# Matching the minimum direct gap of LiNbO3 (R3c) to a goal through the shear strain between [0001] and [1-100]

We want to find the shear strain between [0001] and [1-100] at which LiNbO3 (R3c) has a minimum direct gap of 4.981 eV, give or take 0.006 eV. To find it, we run HSE06 calculations in the unnamed code. The atomic positions and cell shapes were relaxed in advance, using r2SCAN. The available settings are limited to 0, +1.2, +2.4 and +3.6 %.

We start at +1.2 % and get 5.050 eV. That is too high, and a single run doesn't tell us which way to go, so a second run is made at +2.4 %. It gives 5.009 eV.

From a straight line through the previous two runs, the estimate is about +3.2 %. The next run is at +3.6 %, as near to it as we can get, giving 4.980 eV. That is within the tolerance, so the search ends here.